Finding the biaxial strain in the (001) plane that gives C (diamond) a chosen mean nearest-neighbour distance

Sought: the biaxial strain in the (001) plane at which C (diamond) has a mean nearest-neighbour distance of 1.533 Å, within 0.001 Å. Calculations with PBE in ABINIT. Of all settings, only -1.6, -0.8, 0, +0.8 and +1.6 % can be used for runs.

First run at 0 % gives 1.548 Å.

As stretching a crystal usually moves its atoms apart, a value that is too high points to -0.8 %. That run gives 1.540 Å.

A straight line through the last two runs reaches the target at about -1.50 %. The nearest available setting, -1.6 %, gives 1.533 Å.

The search is complete after three runs, as this result lies within tolerance.